# Identifying a crystal with a prescribed elastic constant C44 among crystals that contain indium

The goal was to identify which of 14 crystals that contain indium has an elastic constant C44 of 72 GPa to within 5 GPa. For this purpose, the elastic constant C44 was calculated with PET-OMAD-S in UPET, one candidate after another. The table below lists the volume per atom of each candidate, as known from earlier calculations.

\begin{tabular}{lrr}
\hline
candidate & structure & volume per atom (Å³) \\
\hline
Al2Ga2InSb5 & R3m & 29.939 \\
InBPN & P3m1 & 13.748 \\
ScInN2 & I4\_1/amd & 11.899 \\
Ba2NbInO6 & P4/mmm & 14.304 \\
YSc3In3N7 & R3m & 12.187 \\
Sc4In3N7 & R-3m & 11.745 \\
In2SbAs & P3m1 & 31.384 \\
In2CS & P3m1 & 20.638 \\
Ga2In4Sb5N & P3m1 & 29.127 \\
Ba2VInO6 & P4/mmm & 13.501 \\
LaIn3Si2 & P6/mmm & 23.672 \\
InCu2Au & P-3m1 & 15.700 \\
In3BP4 & R3m & 21.842 \\
Sc4InN5 & I4/mmm & 11.443 \\
\hline
\end{tabular}

The choice of candidates was guided by earlier results for crystals that contain indium, in which a larger volume per atom mostly goes together with a lower elastic constant C44. For the first candidate, YSc3In3N7, we obtain an elastic constant C44 of 91 GPa. As the value lies above the target, the search continued with InCu2Au, which has a larger volume per atom of 15.700 Å³ and gives 42 GPa. Going by a linear estimate through the last two results, the target lies at a volume per atom near 13.549 Å³. Among the remaining crystals, Ba2VInO6 is closest with 13.501 Å³, and it gives 73 GPa. With agreement within the tolerance, this crystal is the one sought, found after three runs.